Biaxial strain in the (11-20) plane and the band gap of GaAlP2 (R3m)

We seek the biaxial strain in the (11-20) plane at which GaAlP2 (R3m) has a band gap of 1.338 eV, within 0.020 eV. The answer comes from LDA calculations in VASP. The calculations can be done at -2.25, -1.5, -0.75 and 0 % only.

We start at 0 %. The result is 1.414 eV. The search started from an extreme setting. That run gave a value that was too high. All remaining settings therefore lie on one side. The next choice was −0.75 %, which gave 1.336 eV. The run at −0.75 % gives 1.336 eV, close enough to 1.338 eV. In total, two runs were needed.